**A crystal with a chosen band gap among crystals of 5 elements**

Finding which of the 12 crystals of 5 elements has a band gap of 4.4 eV, within 0.2 eV, meant calculating the candidates one after the other, which I did with PBE+D3 in CP2K. The crystal structures themselves had been relaxed beforehand with PBE. Below is a table of the candidates with their mean atomic mass, known in advance.

```
candidate      structure  mean atomic mass (u)
In2CuAgSe2S2         P-4                 77.89
Al2Ga8Sb6AsP3         P1                 75.51
ZnAgP2HO7            P-1                 29.02
NaZnP2HO7            P-1                 21.94
Zn2Al2GaInO8        C2/m                 35.52
Ba2Ca2Cu3HgO8     P4/mmm                 54.63
Na2LiGa3Se3S3       P31c                 49.60
AlInBAs2P         C222_1                 55.57
BaNa2MgP2O8          P-3                 28.40
AlGa4Sb3AsP           P1                 77.71
Zn2AlGaIn2O8        C2/m                 41.79
LiZnP2HO7            P-1                 20.61
```

For crystals of 5 elements, earlier results show the mean atomic mass and band gap mostly move in opposite directions: where the mean atomic mass is higher, the band gap is mostly smaller. That guided the choice.

The first candidate was AlGa4Sb3AsP, with a band gap of 0.2 eV. Being too low, the result pointed to a crystal with a lower mean atomic mass. That was ZnAgP2HO7, at 29.02 u, with a result of 2.6 eV. This was too low, which called for a lower mean atomic mass. I chose LiZnP2HO7 at 20.61 u, and the result was 4.5 eV. That matches 4.4 eV, so this crystal is the one the search was after.